Our aim was to locate the biaxial strain in the (111) plane at which Hf2SiN4 (spinel) has a density of 8.937 g/cm³, allowing a deviation of 0.020 g/cm³, and we did this through a series of PET-MAD-S 1.6 calculations in UPET. Our runs are restricted to 0, +1, +2 and +3 %, which means any answer must come from among these points.

A first run at 0 % yielded 9.193 g/cm³.

Since stretching a crystal usually lowers its density, and the value found so far was too high, the search shifted to +2 %, where the result was 8.925 g/cm³.

This lies within the tolerance, so the search ended here after two runs.

By interpolation between the runs, exactly 8.937 g/cm³ corresponds to a setting of about +1.91 %.